## A target band gap among crystals of space group Imm2

Which of these 11 crystals of space group Imm2 has a band gap of 0.989 eV, within 0.050 eV? We find out by calculating one candidate after another with SCAN in GPAW 26.7.0. Structure relaxation was done separately, with r2SCAN. Known beforehand, the mean atomic mass of the candidates:

```
candidate    mean atomic mass (u)
ZrSi2Ge2C                   50.78
YScInN3                     48.45
Ga3As2P                     65.00
In5Sb3P2                   100.13
YScBN3                      31.12
Hf2Ta2NbC5                  87.18
TaNbP2                      83.95
Si2Ge2PbC                   70.11
Al4GaP4N                    31.56
Hf2TiTaNbC5                 73.88
YScGaN3                     40.93
```

Earlier results for crystals of space group Imm2 show that those with a higher mean atomic mass mostly have a smaller band gap. That guides the choice here.

The first run, for In5Sb3P2, gives 0.000 eV. The result is below the target, so we move to a lower mean atomic mass. Si2Ge2PbC has 70.11 u and gives 0.000 eV. Since that is too low, we pick a crystal with a lower mean atomic mass, namely Al4GaP4N at 31.56 u. It gives 0.893 eV. Too low. So next a crystal with a lower mean atomic mass: YScBN3, whose mean atomic mass is 31.12 u. It gives 1.086 eV. After four runs, the search ends without a match. The rule behind the search, together with the results, puts the mean atomic mass of the wanted crystal between 31.12 u and 31.56 u, and no candidate we have not yet tried lies in that interval. The nearest result was for Al4GaP4N, with 0.893 eV.